At what pressure does the lattice parameter c of HfNb3O8 (Immm) reach 6.937 Å, within 0.006 Å? Calculations with PBE in VASP 6.6.1 answer this question. Only the settings 0, 3, 6 and 12 GPa can be computed.

The search starts at 0 GPa, where the value is 6.967 Å. At this stage the value is too high. Because pressure usually shortens the lattice parameters, the search moves to 6 GPa. The result is 6.909 Å. By a linear estimate, the target lies at about 3.1 GPa. The closest setting we can use is 3 GPa, which gives 6.937 Å. This lies within the tolerance. The search ends here.